The task is to determine the pressure at which the density of Zr5CuPb3 (P6_3/mcm) reaches 9.699 g/cm³, within 0.009 g/cm³. This is addressed by calculations with PBE in VASP 6.6.1. Only the following settings can be evaluated: 0, 0.5, 1 and 2 GPa.

The first run, at 0 GPa, gives 9.522 g/cm³. With the result too low, the next setting is chosen on the side indicated by physics: pressure raises the density. The run at 1 GPa returns 9.614 g/cm³. A linear estimate from the last two runs places the target near 1.92 GPa. The run is therefore made at 2 GPa, the closest available setting, and gives 9.702 g/cm³. The result agrees with the target of 9.699 g/cm³ within the tolerance, so no further runs are needed.

The following table records all runs described above, in chronological order.

| pressure (GPa) | density (g/cm³) |
|---|---|
| 0 | 9.522 |
| 1 | 9.614 |
| 2 | 9.702 |